This section identifies which of 10 crystals of space group R-3m that contain sulfur reaches a density of 4.218 g/cm³ to within 0.080 g/cm³. Each candidate is calculated in turn with r2SCAN in the unnamed plane-wave code. For each candidate, the mean atomic mass is available in advance, as listed below.

| candidate | mean atomic mass (u) |
|---|---|
| SbS | 77 |
| LaAgS2 | 78 |
| Ba2TeS | 109 |
| Ba2SeS | 96 |
| MoS2 | 53 |
| Ge2TeS | 76 |
| Te2S3 | 70 |
| Mg2SO | 24 |
| MnS | 43 |
| BaCaS2 | 60 |

The choice of candidates follows a trend from earlier results for crystals of space group R-3m that contain sulfur: a higher mean atomic mass mostly comes with a higher density.

For Ba2SeS, the first candidate, the density comes out as 4.590 g/cm³. The value is too high. We therefore turn to SbS, whose mean atomic mass is lower at 77 u, and obtain 5.596 g/cm³. Contrary to the rule of thumb, SbS moved the result away from the target. The mean atomic mass thus does not determine the outcome alone, and the search goes on. Being above the target, the result calls for a lower mean atomic mass. The next candidate, MnS at 43 u, gives 4.186 g/cm³. This matches the target of 4.218 g/cm³, so the search ends with this crystal.